Biaxial strain in the (0001) plane required for a target density in B (R-3m)

Calculations with optB86b-vdW in VASP 6.6.1 are used to find the biaxial strain in the (0001) plane at which B (R-3m) has a density of 2.59 g/cm³, within 0.01 g/cm³. Only the settings -3, -2, -1 and 0 % are available for runs.

The first run, at 0 %, gives 2.48 g/cm³.

The value obtained so far is too low. Since stretching a crystal usually lowers its density, -2 % was run next, and 2.57 g/cm³ was obtained.

As the last step fell short, the search continues in the same direction at -3 %, where 2.62 g/cm³ is found.

Neither -3 % nor -2 % gives a result within the tolerance, although the target of 2.59 g/cm³ lies between them and no setting exists between the two. The best of them is -2 %, at 2.57 g/cm³. A straight line between their results meets 2.59 g/cm³ at about -2.4 %.